## Selection of a crystal with a given elastic constant C12 from a set of crystals that contain zinc

An elastic constant C12 of 20 GPa, within 5 GPa, is sought among 12 crystals that contain zinc. For this purpose, the candidates are calculated individually with UPET at the PET-OMat-S level. For each candidate, the volume per atom has been obtained in earlier calculations. These values are collected in the table below.

| candidate | structure | volume per atom (Å³) |
|---|---|---|
| Zn4Ni | Im-3m | 17.016 |
| ZnCdF4 | I4_1/a | 13.188 |
| ZnNi2Ge | Heusler | 12.263 |
| La2Zn2CoNi7 | P-6m2 | 14.844 |
| Zn2HgS3 | I-4m2 | 22.260 |
| ZnPbTeSe | P3m1 | 34.892 |
| ZnAl3Pd12 | P4/mmm | 14.889 |
| CaZnCd2O4 | P3m1 | 16.128 |
| ZnCr2Te4 | spinel | 26.708 |
| Zn2AuPtGe2 | R3m | 18.776 |
| Zn2SnS3 | P-3m1 | 19.195 |
| Zn2TeSe | P-4m2 | 26.549 |

The choice of the next candidate was guided by earlier results for crystals that contain zinc, according to which the elastic constant C12 mostly falls as the volume per atom rises.

The search is started with Zn2HgS3, which gives 29 GPa. This result is too high, so a crystal with a larger volume per atom is taken next: ZnCr2Te4, with a volume per atom of 26.708 Å³. It gives 38 GPa. The rule of thumb is not followed by ZnCr2Te4, whose result moved away from the target. Factors other than the volume per atom therefore play a role, and the search is continued. Since the value is too high, the search moves to a larger volume per atom. For ZnPbTeSe, with 34.892 Å³, 22 GPa is obtained. As this value lies within the tolerance of the target, the search among the crystals was concluded with this candidate.